The question is which of 9 crystals of space group P-3m1 that contain palladium has a maximum zone-centre phonon frequency without LO shift of 278.8 cm⁻¹, within 4.0 cm⁻¹. We calculate the maximum zone-centre phonon frequency without LO shift one candidate at a time with SevenNet-l3i5 in SevenNet.

The mean atomic mass of each candidate is already known and is listed below.

| candidate | mean atomic mass (u) |
|---|---|
| MnPd9Pt2 | 116.9 |
| In2NiPdSn4 | 108.7 |
| Co2NiPdSn4 | 94.7 |
| Ni2Pd | 74.6 |
| Al2Pd9Ge | 90.4 |
| Co3Ni2Pd | 66.8 |
| NiCu2PdSn4 | 95.9 |
| CuPd5Sn6 | 109.0 |
| NiPd | 82.6 |

The choice is guided by earlier results for crystals of space group P-3m1 that contain palladium, where a higher mean atomic mass usually came with a lower maximum zone-centre phonon frequency without LO shift.

1. First up is NiCu2PdSn4, with a maximum zone-centre phonon frequency without LO shift of 228.9 cm⁻¹.
2. That is too low, so we move to a crystal with a lower mean atomic mass: Ni2Pd, at 74.6 u. It gives 279.4 cm⁻¹.

This is the crystal we were looking for, so the search stops after two runs.